Search for the share of Ge replaced by Si that brings the formation energy of AlMoGe (P3_212) to −0.262 eV/atom, within 0.007 eV/atom. The values are calculated with PET-OMat-S in UPET 0.3.1. The calculations can be done at 0, 33.3, 66.7 and 100 % and at no other setting.

At 33.3 %, the first run gives −0.306 eV/atom.

A second run is needed to find the direction, since the value is too low. At 66.7 % it gives −0.351 eV/atom.

From the last two runs, a straight line puts the target at about 1 %. At 0 % the value is −0.264 eV/atom.

That meets the tolerance, and the search stops after three runs.

All runs are collected below. They appear in the order in which they were made.

```json
[
  {"share replaced (%)": 33.3, "formation energy (eV/atom)": -0.306},
  {"share replaced (%)": 66.7, "formation energy (eV/atom)": -0.351},
  {"share replaced (%)": 0, "formation energy (eV/atom)": -0.264}
]
```